# A wanted bulk modulus and where to find it among crystals of two elements

Our task is to find, among 9 crystals of two elements, a crystal with a bulk modulus of 122 GPa, within 10 GPa. Each candidate is calculated in turn with AM05, using VASP. The table below gives the volume per atom of every candidate, taken from earlier calculations.

| candidate | volume per atom (Å³) |
|---|---|
| SiGe (wurtzite) | 21.22 |
| ScIn3 (Cu3Au type) | 22.14 |
| NbMo (CsCl type) | 16.23 |
| BaB6 (Pm-3m) | 10.92 |
| FeCo (CsCl type) | 10.91 |
| OsSi (CsCl type) | 12.58 |
| NaBr (rock salt) | 26.99 |
| NaBr (NiAs type) | 27.70 |
| TiC (rock salt) | 9.88 |

For crystals of two elements, earlier results suggest that the volume per atom and the bulk modulus tend to move in opposite directions: a larger volume per atom mostly comes with a lower bulk modulus. This helps us choose among the candidates. The search opens with NaBr (rock salt), whose calculated bulk modulus is 19 GPa. Since the value is too low, the search turns to a smaller volume per atom, choosing ScIn3 (22.14 Å³). It gives 64 GPa. If we draw a straight line through the last two results, the target falls at a volume per atom of roughly 15.89 Å³. The closest remaining candidate is NbMo, at 16.23 Å³, which yields 234 GPa. By a linear estimate from the last two results, the target should lie at a volume per atom of about 20.12 Å³. The candidate left that comes nearest is SiGe, with 21.22 Å³, and its result is 80 GPa. At this point the search can go no further. The rule we have followed, together with what the calculations have shown, puts the volume per atom of the wanted crystal somewhere between 16.23 Å³ and 21.22 Å³, yet none of the remaining candidates lies there. Of everything computed in the four runs, the value for SiGe came closest, at 80 GPa.